### A target minimum direct gap among crystals that contain silicon

We now seek, among 9 crystals that contain silicon, a crystal with a minimum direct gap of 0.68 eV, allowing 0.10 eV. The minimum direct gap is obtained with PBEsol+D3(BJ) in GPAW for one candidate after another. All crystal structures were first relaxed with a different method, namely PBEsol, and then used in these calculations.

Before any calculation, we have the mean atomic mass of each candidate, as listed below.

```json
[
  {"candidate": "ZnSiO3", "structure": "C2/m", "mean atomic mass (u)": 28.29},
  {"candidate": "Mg2SiSnAs4", "structure": "I-4", "mean atomic mass (u)": 61.89},
  {"candidate": "Mg2SiSnP4", "structure": "I-4", "mean atomic mass (u)": 39.91},
  {"candidate": "KAlSiO4", "structure": "P6_3", "mean atomic mass (u)": 22.59},
  {"candidate": "Si3SnO8", "structure": "C2/m", "mean atomic mass (u)": 27.58},
  {"candidate": "SiO2", "structure": "P3_221", "mean atomic mass (u)": 20.03},
  {"candidate": "Si3SnO8", "structure": "P2/m", "mean atomic mass (u)": 27.58},
  {"candidate": "Mg2SiSnSb4", "structure": "I-4", "mean atomic mass (u)": 85.31},
  {"candidate": "SnSiO4", "structure": "Cmmm", "mean atomic mass (u)": 35.13}
]
```

Earlier results for crystals that contain silicon show that those with a higher mean atomic mass mostly have a smaller minimum direct gap. This guides the choice of the next candidate.

For Si3SnO8 (C2/m), the first candidate, the calculation gives a minimum direct gap of 3.34 eV.

The result lies above the target. We therefore turn to a crystal with a higher mean atomic mass, namely Mg2SiSnP4 (39.91 u), and obtain 1.63 eV.

Too high. Following the rule of thumb, we choose Mg2SiSnAs4, whose mean atomic mass of 61.89 u is higher, and find 0.99 eV.

Since the value is too high, the next candidate is Mg2SiSnSb4, with a higher mean atomic mass of 85.31 u. Its result is 0.66 eV.

This crystal is therefore the one we were looking for.